Which of the crystals that contain cadmium has the wanted band gap

One candidate at a time, G0W0@HSE06 calculations in VASP 6.6.1 give the band gap of 9 crystals that contain cadmium, until one reaches 2.58 eV within 0.10 eV. A relaxation with r2SCAN preceded these calculations and fixed the structures. Below, the mean atomic mass is listed for each candidate. These values are already known.

| candidate | structure | mean atomic mass (u) |
|---|---|---|
| Zn2CdSeS2 | P3m1 | 64 |
| AlCdAsSe | R3m | 73 |
| ZnCd3S4 | P3m1 | 66 |
| MgCd2O3 | P3m1 | 50 |
| CdCN2 | R-3m | 38 |
| CdAg2SnS4 | Ama2 | 72 |
| ZnCd3Se4 | P3m1 | 90 |
| CdTiO3 | R3c | 42 |
| CdS | P6_3mc | 72 |

The choice of candidate follows a pattern seen earlier for crystals that contain cadmium. Where the mean atomic mass is higher, the band gap is mostly smaller.

For Zn2CdSeS2, calculated first, the result is 2.72 eV.

This is too high, so a crystal with a higher mean atomic mass is next: ZnCd3S4, with 66 u. It gives 2.62 eV.

The search stops here, since this crystal meets the requirement. It took two runs.